## The pressure at which AlIn2Sb2As (Imm2) reaches the wanted mean nearest-neighbour distance

To find the pressure that gives AlIn2Sb2As (Imm2) a mean nearest-neighbour distance of 2.55 Å (within 0.01 Å), I ran CP2K with PBE+D4 at several settings. Keep in mind that the settings are limited to 0, 1.5, 3 and 4.5 GPa.

The first run, at 0 GPa, gave 2.62 Å. The value so far is too high. We know that pressure usually brings the atoms closer together. So I tried 3 GPa next. It gives 2.57 Å. Drawing a straight line through the last two points gives about 4.2 GPa. The closest I could run was 4.5 GPa, which gave 2.55 Å. This lies within the tolerance of the target. The search took three runs.